## Matching a target band gap across crystals that contain arsenic

We search 10 crystals that contain arsenic for one with a band gap of 1.41 eV, within 0.06 eV, and calculate each candidate in turn with revPBE in ABINIT. The crystal structures used here are relaxed beforehand with PBEsol.

Below, each candidate comes with its known mean atomic mass.

```
candidate,structure,mean atomic mass (u)
Ga3In3Sb2As4,P3m1,91.40
Ga4Sb3As,P-43m,89.89
Al8Sb4AsP3,R3m,54.42
Hg2AsCl,R3m,127.89
Al5SbAs4,I-4m2,55.64
Al2AsP,R3m,39.96
B6As,R-3m,19.97
Hg2AsI,R3m,150.75
Ga2SbAs,P-4m2,84.03
Al3AsP2,Imm2,36.30
```

Earlier results for crystals that contain arsenic show that those with a higher mean atomic mass mostly have a smaller band gap. We use this to guide the choice. First comes Ga4Sb3As, with a result of 0.00 eV. Too low, so we pick B6As, with a lower mean atomic mass of 19.97 u, and get 2.70 eV. A straight line through the last two results puts the target at a mean atomic mass of about 53.38 u. Of the crystals left, Al8Sb4AsP3 comes nearest, with 54.42 u. It gives 0.47 eV. Fitting a straight line to the last two results gives about 39.90 u for the mean atomic mass. The closest candidate left is Al2AsP (39.96 u), which yields 1.43 eV. This crystal meets the target of 1.41 eV, so the search ends after four runs.